Finding the biaxial strain in the (110) plane that gives Mg2ZnCdO4 (P4/mmm) its target strain normal to the plane

This memo tracks a search: for Mg2ZnCdO4 (P4/mmm), what biaxial strain in the (110) plane brings the strain normal to the plane to -1.2 % within 0.1 %? Each run uses MACE-MPA-0 in MACE. For this study, runs are limited to -2, -1, +1 and +2 %, with nothing in between.

First up is +1 %, giving -0.7 %. So far the result is too high. We know that a crystal that is stretched in a plane usually gets thinner across it, so that points to +2 % as the next setting. It gives -1.4 %. No setting hits the target. The target of -1.2 % falls between the results for +1 % and +2 %, but neither lands within the tolerance. The closest is +2 %, at -1.4 %. A straight line between the two puts the target at roughly +1.7 %.